We look among 12 crystals that contain yttrium for one with a Young's modulus of 320.28 GPa, within 10.00 GPa. The Young's modulus is calculated for one candidate at a time, with r2SCAN in VASP 6.6.1.

The volume per atom of the candidates, from earlier calculations, is listed below.

| candidate | structure | volume per atom (Å³) |
|---|---|---|
| Th3Y | Cu3Au type | 32.40 |
| YCdPd | half-Heusler | 24.30 |
| YAs | rock salt | 24.71 |
| LaY3Se4 | Pm-3m | 25.09 |
| YSc2N3 | I4/mmm | 12.64 |
| Y2Se3 | Immm | 29.38 |
| Y3InN4 | R-3m | 14.14 |
| YP | rock salt | 22.93 |
| YB2C2 | P4/mbm | 10.21 |
| Y2ScInN4 | P2/m | 13.36 |
| YGa2 | P6/mmm | 20.83 |
| YSc2InN4 | R-3m | 12.55 |

Earlier results for crystals that contain yttrium show that a larger volume per atom mostly goes with a lower Young's modulus. This guides the choice. A first calculation, for Y3InN4, gives 259.76 GPa. Since this is too low, a crystal with a smaller volume per atom is taken next: YB2C2, with a volume per atom of 10.21 Å³, which gives 314.68 GPa. It meets the target within the tolerance. The search ends after two runs.